### Identifying a candidate with the required density of states near the Fermi level among crystals of space group P3m1

Which of 8 crystals of space group P3m1 has a density of states near the Fermi level of 0.181 states/eV per atom, within 0.010 states/eV per atom? To answer this, candidates are calculated one after another using LDA (VWN) in FLEUR MaX-R8.1. Structural relaxation was carried out separately, with rev-vdW-DF2, before the present calculations were run. The search is guided by the mean atomic mass, which is already known for all candidates:

| candidate | mean atomic mass (u) |
|---|---|
| TaMoSeS3 | 75.34 |
| Pb3SeC | 142.52 |
| Ge2SeS3 | 53.40 |
| Ge3Se5S | 71.65 |
| SiC | 20.05 |
| TaWTe2Se2 | 129.66 |
| ReWTe2Se2 | 130.53 |
| GaInSbCl | 85.44 |

For crystals of space group P3m1, previous results indicate that the density of states near the Fermi level is mostly higher where the mean atomic mass is higher, and the search makes use of this. Starting with TaWTe2Se2 gives a density of states near the Fermi level of 0.541 states/eV per atom. With the value above the target, a candidate with a lower mean atomic mass is needed, and SiC (20.05 u) gives 0.179 states/eV per atom. That matches the target of 0.181 states/eV per atom to within tolerance, so this crystal is the one sought, found after two runs.